## On the choice of thickness of a film with (001) faces for a specified ionisation energy in AgCl (rock salt)

Calculations with PBE0@PBE, carried out in GPAW, are used to find the thickness of a film with (001) faces at which AgCl (rock salt) has an ionisation energy of 6.851 eV, to within 0.010 eV. All calculations use structures relaxed beforehand with PBEsol. At settings other than 5.4, 10.9, 16.3 and 21.8 Å, no runs could be done.

A first run is made at 10.9 Å. It gives 6.967 eV. This value is too high. Since a single run does not indicate in which direction to proceed, a second run is made at 5.4 Å. It gives 7.212 eV. The direction of the previous step is reversed, and the calculation at 16.3 Å gives 6.880 eV. Since the result moved toward the target without reaching it, the next run is made further on, at 21.8 Å. It yields 6.852 eV. Since this value satisfies the tolerance, the search terminates after four runs.